### Searching crystals that contain copper for a crystal of given formation energy

Goal: find, among 9 crystals that contain copper, one with a formation energy of −0.7724 eV/atom (±0.0200 eV/atom). Each candidate is calculated in turn with PET-MAD-S 1.6 in UPET 0.3.1.

The mean nearest-neighbour distance of every candidate is already known from previous calculations:

```
candidate	structure	mean nearest-neighbour distance (Å)
ZrCu	Cm	2.64
Zn2AlCuS4	I-42m	2.29
Al2CuPd	P-3m1	2.51
ZnCu2PbS4	Ama2	2.34
InCuSe2	P3m1	2.47
Al4Cu4Se7S	Imm2	2.36
In2CuBiSe2	I-4m2	2.60
In2Cu2Te2SeS	P1	2.44
CuS	P6_3/mmc	2.19
```

Among crystals that contain copper, those with a larger mean nearest-neighbour distance have mostly had a higher formation energy in earlier results. That guides which candidate to try.

Starting with In2Cu2Te2SeS: −0.4729 eV/atom. Since the value is too high, the next candidate is Zn2AlCuS4, whose mean nearest-neighbour distance is smaller (2.29 Å). Result: −1.0074 eV/atom. A straight line through the last two results puts the target at a mean nearest-neighbour distance of about 2.36 Å. Closest among those left is Al4Cu4Se7S (2.36 Å), which gives −0.7719 eV/atom. So this one matches −0.7724 eV/atom, and the search ends here.